Selecting a crystal from sheets that contain tellurium by its interlayer binding energy

Among 9 sheets that contain tellurium, I look for one whose interlayer binding energy is 0.409 J/m² within 0.005 J/m². Each candidate gets its own rev-vdW-DF2 calculation in Quantum ESPRESSO 7.5.

From earlier calculations I already have the layer spacing for every candidate:

```
candidate                              form  layer spacing (Å)
GeBi2Te4   turned 180°, Te over a deeper Te             14.072
MoTeSe           parallel, Te over a hollow              6.784
GaInTe2          parallel, Te over a hollow              8.662
CoTe2               turned 180°, Te over Te              6.021
PbBi2Te4   turned 180°, Te over a deeper Te             14.334
MoTe2               turned 180°, Te over Mo              7.067
WTe2                 turned 180°, Te over W              7.099
PtTe                turned 180°, Te over Pt              7.044
SnTeS                  parallel, Te over Sn              6.370
```

The choice follows what earlier results show for sheets that contain tellurium, namely that the interlayer binding energy tends to fall as the layer spacing rises.

1. For GaInTe2, the first candidate, the interlayer binding energy comes out as 0.242 J/m².
2. Too low, so I move to a smaller layer spacing and pick SnTeS (6.370 Å). The result is 0.316 J/m².
3. The result is below the target. Next is CoTe2, with a smaller layer spacing of 6.021 Å, which gives 0.409 J/m².

This is the crystal I was looking for, so the search ends here.